Finding the share of Te replaced by S that gives W3MoTe4Se4 (Pm) the wanted maximum zone-centre vibration frequency

Calculations with UPET at the PET-OMat-S+D3(BJ) level are employed to determine the share of Te replaced by S at which the maximum zone-centre vibration frequency of W3MoTe4Se4 (Pm) equals 406.5 cm⁻¹ within 5.0 cm⁻¹. Because runs can be performed only at 0, 25, 50 and 75 %, the discussion that follows is confined to these settings.

The first run, at 50 %, gives 392.0 cm⁻¹. This value is too low, and since a single run cannot show which direction to take, a second run is made at 25 %, giving 385.4 cm⁻¹. As the previous step moved away from the target, the search turns to the opposite side, at 75 %, where the result is 406.3 cm⁻¹. The result is therefore close enough to the target, and the search concluded after three runs.